There are 11 crystals that contain tungsten to choose from. The aim is an elastic constant C33 of 251 GPa, within 10 GPa. Candidates are calculated one after the other with PET-OMat-S in UPET. The following table lists the formation energy of the candidates. Each value is taken from earlier calculations.

```
candidate   structure  formation energy (eV/atom)
Ta2W3N5         P-6m2                     -0.5908
V3Ga2WC2         P3m1                     -0.4195
TiCo6W         P4/mmm                     -0.1815
Zr2Fe8WMo        P3m1                     -0.0755
Cr2W2PN3         P3m1                     -0.3299
Co3W3SiGe2      P-62m                     -0.0650
Ta2WN3            P-6                     -0.8176
Hf2VMn4W         R-3m                     -0.1591
ZrWC2          P4/mmm                     -0.3437
TiCrWN3          P3m1                     -0.7135
ZrVWC2            R3m                     -0.4095
```

We use a rule from earlier results for crystals that contain tungsten. In these crystals, the elastic constant C33 mostly falls as the formation energy rises. So a higher formation energy points to a lower elastic constant C33.

The first crystal tried is TiCo6W. The result is 311 GPa.

Since the result is too high, the next candidate has a higher formation energy. It is Zr2Fe8WMo, whose formation energy is -0.0755 eV/atom. The calculation gives 233 GPa.

This is below the target. A lower formation energy should help. Hf2VMn4W has a formation energy of -0.1591 eV/atom, and its result is 267 GPa.

The closest result of the search was 267 GPa, found for Hf2VMn4W. By the guiding rule and the values obtained, the wanted formation energy lies between -0.1591 eV/atom and -0.0755 eV/atom. None of the untried candidates reaches that range. The search ends at this point.